Which of the crystals of three elements has the target effective electron mass?

Which of 11 crystals of three elements has an effective electron mass of 0.848 mₑ, within 0.030 mₑ? We calculate the effective electron mass one candidate at a time with LDA in VASP.

The table below lists the minimum direct gap for each candidate, taken from earlier calculations.

| candidate | minimum direct gap (eV) |
|---|---|
| ZrTiO4 (Pmmn) | 2.21 |
| IrPS (Pmn2_1) | 1.56 |
| SrCaS2 (R-3m) | 2.69 |
| Si3Ge3N8 (R3) | 3.33 |
| ZnSnO3 (C2/m) | 0.95 |
| ZrGe5N8 (R-3m) | 0.98 |
| Rb3ICl2 (P-6m2) | 3.23 |
| GaIn5P6 (Pm) | 0.62 |
| LaYO3 (Cm) | 3.59 |
| Si3Ge3N8 (P-6) | 3.36 |
| CsAsF6 (R-3) | 5.63 |

To pick the next candidate, it helps that in earlier results for crystals of three elements, those with a larger minimum direct gap mostly had a larger effective electron mass. We start with Si3Ge3N8 (P-6), which gives an effective electron mass of 0.383 mₑ. Below the target. CsAsF6 has a larger minimum direct gap, 5.63 eV, and gives 0.853 mₑ. That fits the target of 0.848 mₑ, so this crystal is the answer.